The question is at which biaxial strain in the (001) plane the density of La2TaAsO8 (Cm) reaches 7.00 g/cm³, within 0.01 g/cm³. Calculations with CHGNet 0.3.0 in the chgnet package answer it. Calculations are available only at -3, -2, -1 and 0 %.

A first calculation at 0 % gives 6.91 g/cm³.

The result is too low, and because stretching a crystal usually lowers its density, the search moves to -1 %, where the value is 6.97 g/cm³.

The last step went the right way but not far enough, so the next run is at -3 %. It gives 7.06 g/cm³.

By a linear estimate from the last two runs, the target lies at about -1.7 %. The nearest setting, -2 %, yields 7.02 g/cm³.

The search ends without a match. The settings -2 % and -1 % are neighbours whose results bracket the target of 7.00 g/cm³, though both miss the tolerance. The closest result is that of -2 %, at 7.02 g/cm³, and a linear estimate puts the target at about -1.6 %.